**Finding a target Debye temperature among crystals that contain aluminium**

This memo tracks a search through 11 crystals that contain aluminium for a Debye temperature of 316.47 K, within 20.00 K. Each candidate is run separately with PET-MAD-S 1.6 in UPET 0.3.1.

For reference, the known values of mean atomic mass are:

| candidate | mean atomic mass (u) |
|---|---|
| TaNb2AlW4 (P4/mmm) | 141.14 |
| Al2W4CN (P-3m1) | 101.92 |
| AlGa2Sb3 (P3m1) | 88.62 |
| AlIn5As4P2 (Pm) | 80.23 |
| AlGa2SbP2 (P3m1) | 58.36 |
| Al5In2SbAsP5 (Cm) | 51.15 |
| ZrAl (P4/mmm) | 59.10 |
| ZrAlB4 (Pmmm) | 26.91 |
| Nb2AlN3 (C2/m) | 42.47 |
| InAlN2 (R3m) | 42.45 |
| Ti4Al5Ag (P4/mmm) | 43.42 |

For crystals that contain aluminium, earlier results point to a trend: as the mean atomic mass goes up, the Debye temperature mostly goes down. So a higher mean atomic mass suggests a lower Debye temperature, and we pick accordingly.

We start with Al2W4CN. Its Debye temperature is 405.93 K. Too high. Next is TaNb2AlW4, whose mean atomic mass is higher at 141.14 u, and it gives 322.86 K. This is the crystal we were looking for, so the search stops after two runs.